Crystals that contain manganese screened by maximum zone-centre phonon frequency without LO shift

This search looked among 12 crystals that contain manganese for one with a maximum zone-centre phonon frequency without LO shift of 240.6 cm⁻¹, within 5.0 cm⁻¹. Candidates were calculated one after another using PET-OMat-S in UPET. Values of the mean nearest-neighbour distance were available from earlier calculations for all candidates. They are collected in the table below.

```
candidate              mean nearest-neighbour distance (Å)
Mn2CoNi4Pt (Pmm2)                                     2.52
MnAlCu2 (Heusler)                                     2.57
HfMn6Ga6 (P6/mmm)                                     2.56
MnCdAsCl (R3m)                                        2.55
MnCo2Ni (Pmma)                                        2.47
MnRu3 (R-3m)                                          2.62
Mn3GaFe3Bi (P-6m2)                                    2.55
MnIrB4 (Pmm2)                                         1.89
MnAuSi (half-Heusler)                                 2.60
MnFeNi9Pd (P4mm)                                      2.50
MnCuTe2 (P-3m1)                                       2.80
MnFePt6 (P4/mmm)                                      2.76
```

In earlier results for crystals that contain manganese, those with a larger mean nearest-neighbour distance mostly had a lower maximum zone-centre phonon frequency without LO shift, and this trend guided the search. The first candidate was HfMn6Ga6, with a maximum zone-centre phonon frequency without LO shift of 324.0 cm⁻¹. The result was above the target, and the next candidate was chosen with a larger mean nearest-neighbour distance. This was MnRu3 (2.62 Å), which gave 240.9 cm⁻¹. The value was within the tolerance, so this crystal was taken as the result of the search.